The question is which of 9 crystals that contain tellurium reaches a band gap of 1.20 eV, with a tolerance of 0.04 eV. PBEsol calculations in the unnamed code test one candidate at a time. The known mean atomic masses of the candidates are listed below.

| candidate | structure | mean atomic mass (u) |
|---|---|---|
| Cd4HgTe4Se | R3m | 124 |
| GaTlTeSe | Ima2 | 120 |
| TiNiTe4 | P2/m | 103 |
| AlCd2AgTe4 | Pm | 109 |
| Mg3HgTe3S | Pmm2 | 86 |
| NaSbTe2 | R-3m | 100 |
| Hg2TeSe | I-42d | 152 |
| K5AgTe3 | P-62m | 76 |
| Zn2GaCuTe4 | I-42m | 97 |

Earlier results for crystals that contain tellurium link mean atomic mass and band gap: where the mean atomic mass is higher, the band gap is mostly smaller. This rule guides the search.

The first calculation, for TiNiTe4, gives 0.00 eV. Too low, so the search moves to a lower mean atomic mass. K5AgTe3, at 76 u, gives 1.18 eV. The answer is K5AgTe3, with 1.18 eV, after two runs.